The search covers 15 crystals of space group I-4 that contain oxygen for an elastic constant C33 of 82.13 GPa, within 8.00 GPa. Each candidate is run separately with MACE-MPA-0 in MACE 0.3.16. Earlier calculations give the formation energy of each candidate:

```
candidate,formation energy (eV/atom)
AgSiBO4,-2.18
Ga2CdO4,-1.77
AgPbBO4,-1.31
LiAgB2O4,-1.93
MgZn4O5,-1.81
YNbGe2O8,-2.45
Hf2SiGeO8,-3.03
ScNbGe2O8,-2.43
ZrSiGeSnO8,-2.43
MgAg2SiO4,-1.88
Al4As3PO16,-2.33
ScTaGe2O8,-2.52
AgSnBO4,-1.58
LaHf2TaO8,-3.47
AgGeBO4,-1.68
```

The choice is guided by earlier results for crystals of space group I-4 that contain oxygen: a higher formation energy has mostly come with a lower elastic constant C33. The search starts with AgSiBO4, which gives 172.18 GPa. To come down, the next choice is AgSnBO4, whose formation energy of -1.58 eV/atom is higher. It gives 80.73 GPa. This crystal is the one the search was looking for.